Using the unnamed code and r2SCAN, we sought the pressure at which the lattice parameter c of Co2Ni2RuSi10 (R3m) comes to 47.3455 Å, with a tolerance of 0.0400 Å. Runs are available only at 0, 3, 6 and 12 GPa.

At 0 GPa, the starting value is 47.8010 Å. Because pressure usually shortens the lattice parameters, a result that is too high points to 6 GPa. That run gives 47.3335 Å. This lies close enough to the target of 47.3455 Å, and the search is complete after two runs.